At which strain along [1-100] under uniaxial stress does the mean nearest-neighbour distance of Li2TaNbO6 (R-3) come to 2.0104 Å, within 0.0004 Å? We answer this with calculations using SevenNet-l3i5 in SevenNet 0.13.0. Runs are possible only at -1.5, -0.75, 0, +0.75 and +1.5 %, and the search therefore stays within this set.

We begin with a run at 0 %. It gives 2.0090 Å. The current value is too low. Since stretching a crystal usually moves its atoms apart, the search moves to +0.75 %, which gives 2.0098 Å. A linear estimate from the last two runs places the target near +1.31 %. We run at +1.5 %, the closest setting available, and obtain 2.0107 Å. This lies within the tolerance, and the search ends after three runs.